## Search over strain along [110] under uniaxial stress for a chosen volume per atom in Hf4SiGeSn2O16 (P-4m2)

The volume per atom of Hf4SiGeSn2O16 (P-4m2) is to be brought to 12.019 Å³, within 0.004 Å³, by adjusting the strain along [110] under uniaxial stress. Each setting is calculated with r2SCAN using VASP. Calculations are available only at the following settings: -1.6, -0.8, 0, +0.8 and +1.6 %.

At 0 %, the first run yields 12.042 Å³.

Because stretching a crystal usually gives it more volume, a value that is too high points the search towards -0.8 %, where the result is 12.022 Å³. The result agrees with the target of 12.019 Å³ within the tolerance, so the search stops here.